Among 12 crystals of space group Fmmm that contain fluorine, we want the one that reaches a volume per atom of 14.78 Å³, within 0.10 Å³. We compute the volume per atom with PBE+U in VASP, one crystal after another.

For each candidate, the mean atomic mass is already known. Here it is:

| candidate | mean atomic mass (u) |
|---|---|
| Rb2KCo2F7 | 38.41 |
| CsNa2Co2F7 | 35.81 |
| CsRb2Co2F7 | 46.22 |
| Cs3Co2F7 | 54.13 |
| KNa2Co2F7 | 27.99 |
| CsK2Co2F7 | 38.50 |
| Cs2KCo2F7 | 46.31 |
| RbNa2Co2F7 | 31.86 |
| Cs2RbCo2F7 | 50.18 |
| Na3Co2F7 | 26.65 |
| Rb2NaCo2F7 | 37.06 |
| K3Co2F7 | 30.68 |

Here the mean atomic mass helps us. For crystals of space group Fmmm that contain fluorine, earlier results show that a higher mean atomic mass mostly means a larger volume per atom, so we pick candidates accordingly.

First up is CsK2Co2F7. It comes out at 16.05 Å³. That lands too high. We choose K3Co2F7, which has a lower mean atomic mass of 30.68 u, and get 15.19 Å³. We take a linear estimate through the last two results: a mean atomic mass of about 26.95 u. The best match left is Na3Co2F7, at 26.65 u, which gives 13.45 Å³. The linear estimate from our last two results points to a mean atomic mass of about 29.73 u. We take KNa2Co2F7, nearest at 27.99 u, and get 13.86 Å³. Look at what the four runs give us. Together with the search rule, they say the crystal we want has a mean atomic mass between 27.99 u and 30.68 u, with 14.78 Å³ as the aim. No candidate we have not tried yet lands in that range, so the search stops here. The nearest value belongs to K3Co2F7, at 15.19 Å³.